# Adjusting the pressure to bring Cs2PbO3 (Cmc2_1) to a target lattice parameter a

Aim: find the pressure at which Cs2PbO3 (Cmc2_1) has a lattice parameter a of 10.7990 Å (tolerance 0.0200 Å). Method: PBEsol+D3, run in SIESTA. Possible settings for the runs: 0, 1, 2 and 4 GPa only.

Run 1, at 0 GPa, gives 11.1345 Å.

As the value is too high and pressure usually shortens the lattice parameters, the search moves to 1 GPa. This gives 11.0442 Å.

The last two runs, joined by a straight line, meet the target at roughly 3.7 GPa. Using 4 GPa, the nearest available, gives 10.8079 Å.

Result at 4 GPa is 10.8079 Å, which is within tolerance. Stopping here, three runs in all.